It is asked which of 8 crystals of two elements has a minimum optical phonon frequency of 50 cm⁻¹, within 2 cm⁻¹. The minimum optical phonon frequency is calculated with r2SCAN+rVV10 in the unnamed plane-wave code for one candidate at a time.

The candidates are listed below together with their mean atomic mass, which is already known.

```
candidate,structure,mean atomic mass (u)
MoTe2,P6_3/mmc,117
SnTe,Pnma,123
MoS2,P6_3/mmc,53
CO2,Cmce,15
PbSe,P4/nmm,143
Al2O3,C2/m,20
InSe,R3m,97
InS,P-6m2,73
```

The selection makes use of the observation, from earlier results for crystals of two elements, that a higher mean atomic mass is mostly accompanied by a lower minimum optical phonon frequency. As the first candidate, Al2O3 is taken. Its minimum optical phonon frequency comes out as 198 cm⁻¹. Since the value exceeds the target, a candidate with a higher mean atomic mass is chosen, namely PbSe (143 u). The calculation yields 50 cm⁻¹. The target of 50 cm⁻¹ is met within the tolerance, and the search among the crystals ends here.